Finding the strain along [001] under uniaxial stress that gives TaP (I4_1md) the volume per atom we want

Suppose we want the volume per atom of TaP (I4_1md) to be 15.43 Å³, give or take 0.02 Å³. What strain along [001] under uniaxial stress is needed? Calculations with SCAN+rVV10, using VASP, will tell us. Runs are possible at -2, -1, 0, +1 and +2 %, and at no other settings in between or beyond these.

Starting at +1 %, we obtain 15.52 Å³. With the value currently too high, we can use the fact that stretching a crystal usually gives it more volume. This points us to -1 %, which gives 15.38 Å³. If we draw a straight line through the last two results, it meets the target at roughly -0.3 %. We therefore run at 0 %, the closest available setting, and get 15.46 Å³. The settings -1 % and 0 % are neighbours, and the target of 15.43 Å³ lies between their results, but neither result is within the tolerance. The closest is 0 %, with 15.46 Å³. A straight line between the two results would reach the target at about -0.4 %.